Setting the volume per atom of KHgCl3 (cubic perovskite) through the pressure

The pressure is sought at which the volume per atom of KHgCl3 (cubic perovskite) reaches 28.52 Å³, within 0.07 Å³. This is answered by calculations with r2SCAN in GPAW. Available settings: 0, 0.5, 1 and 2 GPa. No other settings can be run.

The first run is made at 0 GPa. It gives 29.29 Å³.

The present value is too high. The side to search is set by a known relation: pressure lowers the volume per atom. Accordingly 0.5 GPa is used. It yields 28.88 Å³.

By a linear estimate, about 0.94 GPa is needed. This is rounded to 1 GPa. There, 28.50 Å³ is obtained.

This is within the tolerance, and the search ends.

All runs described above are listed below in the order in which they were made.

| pressure (GPa) | volume per atom (Å³) |
|---|---|
| 0 | 29.29 |
| 0.5 | 28.88 |
| 1 | 28.50 |